We want to find the volume per atom at which Os (fcc) has a pressure of 36 GPa, give or take 3 GPa. The runs use r2SCAN in VASP. Only the following settings are available for runs: 12.95, 13.612, 13.961, 14.201, 14.331, 14.716 and 15.209 Å³.

The first run, at 15.209 Å³, gives −27 GPa. The current result is too low. It is known that a smaller volume means a higher pressure, so the search continues with 14.716 Å³. This gives −16 GPa. Going by a straight line through the two latest results, the target should be at roughly 12.39 Å³. So we take 12.95 Å³, the nearest available, and obtain 38 GPa. This is within the tolerance of the target, so the search stops here.